### Finding the biaxial strain in the (001) plane that gives Co9Ni2Pt (P4/mmm) the density I want

To find the biaxial strain in the (001) plane at which Co9Ni2Pt (P4/mmm) has a density of 10.47 g/cm³ (within 0.02 g/cm³), I ran a series of PBEsol calculations with VASP. The calculations can only be done at 0, +1.5, +3 and +4.5 %, not at values in between.

At 0 %, the first result is 10.79 g/cm³. The value so far is too high, and since stretching a crystal usually lowers its density, the next setting to try is +1.5 %, which gives 10.67 g/cm³. A straight line through the last two runs reaches the target at about +4.0 %. The nearest available setting is +4.5 %, which gives 10.47 g/cm³. That meets the target within the tolerance, so we can stop here.